We look for the pressure at which Al2Ga5SbAs6 (R3m) has a volume per atom of 22.96 Å³ (to within 0.10 Å³), using PBEsol in VASP. Runs can be performed at 0, 2, 4, 6 and 8 GPa, but not at any intermediate setting.

We start at 0 GPa, which gives 23.64 Å³. Given that pressure lowers the volume per atom, we step from a result that is too high to 4 GPa. There we find 22.39 Å³.

By a linear estimate the target lies near 2.2 GPa. The nearest setting we can use is 2 GPa, which gives 22.97 Å³. This lies within the tolerance, which completes the search.

Here is the full list of runs, in the same order as they were made.

```
pressure (GPa)  volume per atom (Å³)
0                              23.64
4                              22.39
2                              22.97
```